# Matching a set minimum direct gap within crystals that contain oxygen

Which of these 12 crystals that contain oxygen has a minimum direct gap of 2.82 eV, within 0.10 eV? We find out by calculating one candidate after another with AM05 in ABINIT 10.8.3. The geometries come from an earlier relaxation with PBE, not from the method used for the values. The mean atomic mass is known for all candidates. Here it is:

```
candidate	mean atomic mass (u)
MgZn2O3 (P3m1)	33.84
Ta2O5 (I4/mmm)	63.13
AlPO4 (I-4)	20.33
Ba2SrTi3O9 (Pm)	43.32
LaNbO4 (P-4m2)	49.30
Li6WSiO8 (Pm)	23.85
TiSiO4 (F-43m)	23.32
PbTiO3 (cubic perovskite)	60.61
HfO2 (I4_1/amd)	70.16
Sr2HfTiO6 (P4/mmm)	49.76
Sr2SiCO6 (R32)	31.13
Y2Si2O7 (C2/m)	31.45
```

For crystals that contain oxygen, earlier results point one way: a higher mean atomic mass mostly comes with a smaller minimum direct gap. The choice of candidate follows this.

First candidate: TiSiO4. Its minimum direct gap comes out at 4.25 eV. Too high, so we go to a higher mean atomic mass: Ba2SrTi3O9 (43.32 u), which gives 2.78 eV. This is the crystal that was sought, with a value matching 2.82 eV.